Choosing the biaxial strain in the (0001) plane that gives Ta4Nb3C7 (R-3m) a target volume per atom

We search for the biaxial strain in the (0001) plane that gives Ta4Nb3C7 (R-3m) a volume per atom of 11.387 Å³ within 0.040 Å³. The volume per atom is calculated with PET-MAD-S 1.6 in UPET 0.3.1. Only the settings -3, -1.5, 0, +1.5 and +3 % are available for calculation.

The first run, at −1.5 %, gives 11.037 Å³. The search has so far given a value that is too low. We used the fact that stretching a crystal usually gives it more volume to choose the next setting. That setting is +1.5 %. The result is 11.368 Å³. The deviation from 11.387 Å³ is within the tolerance. In total, the search took two runs.